## Searching crystals of three elements for a wanted maximum zone-centre phonon frequency without LO shift

Suppose we want a crystal with a maximum zone-centre phonon frequency without LO shift of 864 cm⁻¹, give or take 30 cm⁻¹, among 14 crystals of three elements. We calculate the maximum zone-centre phonon frequency without LO shift of the candidates one by one with AM05, using SIESTA. We do not need to calculate the mean atomic mass, because it is already known for all candidates, and the table lists it.

| candidate | structure | mean atomic mass (u) |
|---|---|---|
| Al4AsP3 | P-4m2 | 34.47 |
| KMgAs | P4/nmm | 46.11 |
| Sn5Te4S | I4/mmm | 113.60 |
| Al2NiRh | Heusler | 53.89 |
| KCdSb | P4/nmm | 91.09 |
| ZnSnO3 | I4/mcm | 46.42 |
| TiHgN2 | P3m1 | 69.12 |
| TiSiO4 | Cmmm | 23.32 |
| BaSnO3 | cubic perovskite | 60.81 |
| Ge3SeS2 | P-3m1 | 60.16 |
| LiZnN | half-Heusler | 28.78 |
| MgCuO2 | P-6m2 | 29.96 |
| TiPtGe | half-Heusler | 105.19 |
| Sc2AlN3 | P-3m1 | 26.49 |

For crystals of three elements, earlier results show that the mean atomic mass and the maximum zone-centre phonon frequency without LO shift mostly move in opposite directions, so that a higher mean atomic mass goes with a lower maximum zone-centre phonon frequency without LO shift. We used this trend to pick the next candidate.

We start with TiPtGe. Its maximum zone-centre phonon frequency without LO shift is 243 cm⁻¹. We need to bring the value up, so the next crystal should have a lower mean atomic mass. We pick Al4AsP3 (34.47 u) and get 461 cm⁻¹. Since we are below the target, we look for a lower mean atomic mass. For TiSiO4 it is 23.32 u, and the result is 853 cm⁻¹. This crystal is therefore the one we set out to find, with 864 cm⁻¹ as the target, and no further candidates needed checking.